Adjustment of biaxial strain in the (001) plane to obtain a given density in V2CuO6 (P-1)

For V2CuO6 (P-1), the biaxial strain in the (001) plane is sought at which the density equals 3.916 g/cm³, with a tolerance of 0.005 g/cm³. The values are obtained from calculations with PBEsol in the unnamed plane-wave code. Only the settings -2.4, -1.6, -0.8 and 0 % are accessible to calculation.

The first run, at 0 %, gives 3.811 g/cm³.

It is known that stretching a crystal usually lowers its density. As the value at this stage is too low, the search proceeds to -0.8 %, which gives 3.853 g/cm³.

The last run approached the target but did not reach it. Continuing in the same direction, a calculation at -1.6 % returns 3.887 g/cm³.

A straight line fitted to the last two values meets the target at approximately -2.28 %. The run at -2.4 %, the setting closest to this estimate, returns 3.913 g/cm³.

This agrees with the target within the tolerance, so no further calculation is required.